Among 12 crystals that contain scandium, one with a density of states near the Fermi level of 0.301 states/eV per atom, within 0.020 states/eV per atom, is sought. Each candidate gets its own PBE calculation in Quantum ESPRESSO. Volume per atom of each candidate, from earlier calculations:

```
candidate	structure	volume per atom (Å³)
LiSc2Ga2	P4/mbm	19.472
ScAs	rock salt	20.633
ScN	rock salt	11.475
YMgScOs	F-43m	20.433
ScTe	NiAs type	25.745
ScTiBi2O6	R3	13.250
ScRuP	P-62m	15.016
ScGa3	Cu3Au type	17.463
CuScO2	P4/mmm	10.673
Sc2CN	R-3m	12.155
ScH2	fluorite	9.059
Sc2AlGa	Cmmm	19.139
```

Guide for the choice: in earlier results for crystals that contain scandium, volume per atom and density of states near the Fermi level mostly rise together, a larger volume per atom with a higher density of states near the Fermi level. The first candidate is ScH2. Its density of states near the Fermi level comes out as 0.242 states/eV per atom. To raise the result, the next crystal has a larger volume per atom: CuScO2, at 10.673 Å³. Its calculation gives 0.311 states/eV per atom. With 0.311 states/eV per atom for CuScO2, the search ends after two runs.